### Density of HfTi2WO8 (Cm) as a function of strain along [010] under uniaxial stress

Sought here is the strain along [010] under uniaxial stress at which HfTi2WO8 (Cm) attains a density of 6.36 g/cm³, within 0.01 g/cm³, as calculated with PBEsol in SIESTA 5.4.2. Only the following settings are available for the runs: 0, +1.5, +3 and +4.5 %.

At +3 %, the first run gives 6.28 g/cm³. So far the value is too low. Since stretching a crystal usually lowers its density, the next setting lies on the side that corrects this, and 0 % gives 6.36 g/cm³. That is close enough to 6.36 g/cm³, so the search stops after two runs.